For MgS (rock salt), the task is to locate the pressure that gives a minimum direct gap of 4.10 eV, with a tolerance of 0.04 eV. The runs are done with PBE in Quantum ESPRESSO 7.5. We cannot choose the setting freely, because runs are possible only at 0, 2.5, 5 and 10 GPa.

At 0 GPa, the starting point, the result is 3.60 eV. Since the first run, made at the end of the range, gave a value that was too low, every setting that could raise it lies on the same side. We take 2.5 GPa next and find 3.85 eV. From a straight line through the two latest points, the target should lie near 5.0 GPa. The closest setting available, 5 GPa, yields 4.08 eV. With this value inside the tolerance, the search is complete after three runs.